For 15 crystals that contain selenium, a band gap of 2.619 eV is sought, within 0.100 eV. One candidate at a time is calculated, using HSE06 in VASP. A separate method, PBEsol, was used earlier to relax the structures. The table below gives the known mean atomic mass of every candidate.

```
candidate          mean atomic mass (u)
Sr4SeS3 (Pm-3m)                    65.7
Sn3TeSe3S2 (R3)                    87.2
MgGa2Se4 (I-4)                     68.5
Pb3Te2Se (I4/mmm)                 159.3
ZnSn4Te4Se (R3m)                  113.0
MgPbSeS (R3m)                      85.6
ZnSe (wurtzite)                    72.2
NiSe2 (Pa-3)                       72.2
GaSbTe2Se (C2)                    105.1
Mn2Se3 (R-3c)                      69.4
HgCdSe2 (P-4m2)                   117.7
Hf3TeSe4S (Cm)                    112.3
Zn4Se3S (P-43m)                    66.3
SnPbTeSe (R3m)                    133.1
BePb3SeS3 (R3m)                   100.7
```

For crystals that contain selenium, earlier results indicate that a higher mean atomic mass mostly goes with a smaller band gap. The candidates are chosen with this in mind. The first candidate is Pb3Te2Se. Its band gap comes out as 0.735 eV. The value is too low. The next candidate, ZnSn4Te4Se, has a lower mean atomic mass (113.0 u). For it, 0.000 eV is obtained. Against the rule of thumb, ZnSn4Te4Se led away from the target. Clearly, the mean atomic mass does not decide everything. Further candidates are tried. Since the result is below the target, the next candidate should have a lower mean atomic mass. We choose Sr4SeS3 (65.7 u), which gives 3.288 eV. The value is too high. The next candidate, MgPbSeS, has a higher mean atomic mass (85.6 u). For it, 1.288 eV is obtained. Too low a value is found. Next comes Zn4Se3S, whose mean atomic mass is lower, at 66.3 u. The result is 2.662 eV. This crystal meets the requirement. The search is finished after five runs.